### A worked example: screening crystals that contain silicon by minimum direct gap

Which of these 12 crystals that contain silicon has a minimum direct gap of 4.821 eV, to within 0.100 eV? To find out, we calculate the minimum direct gap for one candidate at a time, using PBEsol in GPAW.

Earlier calculations give us the formation energy of every candidate. These values are collected in the following table.

| candidate | structure | formation energy (eV/atom) |
|---|---|---|
| Si9Sn | I-4 | 0.0374 |
| ZnSiO3 | Pnma | -2.1132 |
| TiSi2C3 | I-4m2 | -0.0840 |
| Si7Ge | C2/m | 0.0079 |
| Hf3SiO8 | I-42m | -3.3366 |
| SiGe5N8 | R-3m | -0.2862 |
| HfTiSiSnO8 | Pmmm | -2.6069 |
| HfSi7C8 | P3m1 | -0.1570 |
| ZrHfTiSiS8 | I-4 | -1.1649 |
| HfTi2SiO8 | Pmmm | -2.9649 |
| HfSi2SnO8 | I-4m2 | -2.6746 |
| Si2GeN4 | Imma | -0.7193 |

Earlier results for crystals that contain silicon show that those with a higher formation energy mostly have a smaller minimum direct gap. We can use this to guide our choice among the candidates. First we take HfSi7C8, for which the minimum direct gap is 1.228 eV. Too low, so next comes HfTi2SiO8 with a lower formation energy of -2.9649 eV/atom, giving 1.339 eV. Too low. So the next pick has a lower formation energy. Hf3SiO8, with -3.3366 eV/atom, gives 4.790 eV. This falls within the tolerance, so the search is complete after three runs, and this crystal is our answer.